The aim is a minimum direct gap of 2.22 eV for Mg2Si (antifluorite), within 0.02 eV. The strain along [111] under uniaxial stress required is searched for with mBJ in VASP. Prior to these calculations, the structures had been relaxed with PBEsol. Calculations are available for 0, +1, +2 and +3 % only.

Starting at 0 %, a value of 2.37 eV is obtained. A value that is too high was obtained in the first run, which used the extreme setting. Only one side is therefore left, and +2 % is run next, giving 2.22 eV. This is within the tolerance, and the search is ended.